Finding the biaxial strain in the (010) plane that gives Zn4TeSeS2 (Pmm2) a chosen maximum zone-centre phonon frequency without LO shift

We want the maximum zone-centre phonon frequency without LO shift of Zn4TeSeS2 (Pmm2) to come to 305.5 cm⁻¹, within 0.8 cm⁻¹, and ask which biaxial strain in the (010) plane achieves this. The answer comes from PBEsol calculations in VASP 6.6.1. The choice is restricted to -3, -2, -1 and 0 %, since these are the only settings at which a run can be made.

We begin at 0 % and obtain 301.7 cm⁻¹.
Starting at an end of the range gave a value that was too low. That leaves a single direction to search in, and the next choice is -1 %. It yields 305.3 cm⁻¹.
The search is finished, since this value is close enough to 305.5 cm⁻¹. It took two runs.